Identification of a crystal with a target surface energy among films that contain molybdenum

Calculations with LDA in Quantum ESPRESSO 7.5 are used to search 12 films that contain molybdenum for one with a surface energy of 3.4 J/m², within 0.1 J/m². Only one candidate is calculated at a time.

The table below lists the mean nearest-neighbour distance of the candidates, taken from earlier calculations.

```json
[
  {"candidate": "MoB(110)", "crystal structure": "I4_1/amd", "film": "4.4 Å", "mean nearest-neighbour distance (Å)": 2.003},
  {"candidate": "Ni3Mo(100)", "crystal structure": "Pmmn", "film": "6.2 Å", "mean nearest-neighbour distance (Å)": 2.436},
  {"candidate": "TiMoN2(11-20)", "crystal structure": "P-6m2", "film": "5.7 Å", "mean nearest-neighbour distance (Å)": 1.992},
  {"candidate": "Mo2N(10-11)", "crystal structure": "R-3m", "film": "12.2 Å", "mean nearest-neighbour distance (Å)": 2.081},
  {"candidate": "WMoSi4(100)", "crystal structure": "C2/m", "film": "7.8 Å", "mean nearest-neighbour distance (Å)": 2.512},
  {"candidate": "TaMoN2(10-10)", "crystal structure": "P-3m1", "film": "4.9 Å", "mean nearest-neighbour distance (Å)": 2.094},
  {"candidate": "NiMo2B2(010)", "crystal structure": "Immm", "film": "9.0 Å", "mean nearest-neighbour distance (Å)": 2.019},
  {"candidate": "WMo4(110)", "crystal structure": "I4/m", "film": "4.9 Å", "mean nearest-neighbour distance (Å)": 2.535},
  {"candidate": "NbMo5(010)", "crystal structure": "Cmmm", "film": "6.7 Å", "mean nearest-neighbour distance (Å)": 2.665},
  {"candidate": "Nb2W3Mo2(001)", "crystal structure": "C2/m", "film": "14.0 Å", "mean nearest-neighbour distance (Å)": 2.637},
  {"candidate": "Ru3Mo(0001)", "crystal structure": "P6_3/mmc", "film": "12.9 Å", "mean nearest-neighbour distance (Å)": 2.562},
  {"candidate": "WMo(100)", "crystal structure": "Cmmm", "film": "6.3 Å", "mean nearest-neighbour distance (Å)": 2.577}
]
```

For films that contain molybdenum, earlier results indicate that the surface energy is mostly higher where the mean nearest-neighbour distance is larger. This trend is used in choosing the next candidate.

For Ni3Mo(100), taken first, the surface energy comes out as 2.8 J/m². This is too low, so a crystal with a larger mean nearest-neighbour distance is taken next: NbMo5(010), whose mean nearest-neighbour distance is 2.665 Å. It gives 3.4 J/m². This result is within the tolerance of the target, so the search among the crystals is complete.